The aim is to find the strain along [0001] under uniaxial stress at which the minimum optical phonon frequency of YSc2N3 (P-3m1) reaches 144.73 cm⁻¹, within 0.70 cm⁻¹. This is determined by calculations with PET-OMat-S+D3(BJ) in UPET. Runs are restricted to the settings -2, -1, 0, +1 and +2 %.

Starting at 0 %, the calculation gives 152.07 cm⁻¹.

This value is too high, and a single run does not show which way to go. A second run is therefore made at -1 %, giving 155.77 cm⁻¹.

A linear estimate from the last two runs places the target near +2.0 %. The closest available setting is +2 %, which gives 144.31 cm⁻¹.

This result lies within the tolerance, and the search ended.